## Looking among crystals of space group I4/mcm for one with a given density

The aim is to find, among 10 crystals of space group I4/mcm, a crystal whose density is 8.5 g/cm³ to within 0.3 g/cm³. Each candidate is calculated in turn with PBEsol using VASP.

For all candidates the mean atomic mass is known in advance, as shown in the following table.

```
candidate  mean atomic mass (u)
Hf2Rh                     153.3
K3SeO4F                    31.0
MgSb2                      89.3
Zr2Fe                      79.4
VSb2                       98.2
CaRuO3                     37.8
K3CdH5                     26.1
GaTlTe2                   132.3
MnCdO3                     43.1
CuRu2                      88.6
```

Earlier results for crystals of space group I4/mcm show that those with a higher mean atomic mass mostly have a higher density, which helps guide the choice of the next candidate.

The first candidate is MnCdO3, and its density comes out at 7.1 g/cm³. The value falls short, so the next choice is Zr2Fe, whose mean atomic mass of 79.4 u is higher. Its result is 7.3 g/cm³. The result is too low, so a crystal whose mean atomic mass is higher comes next. That is VSb2 (98.2 u), which gives 8.4 g/cm³. This crystal fits the requirement, so no further candidates need to be checked.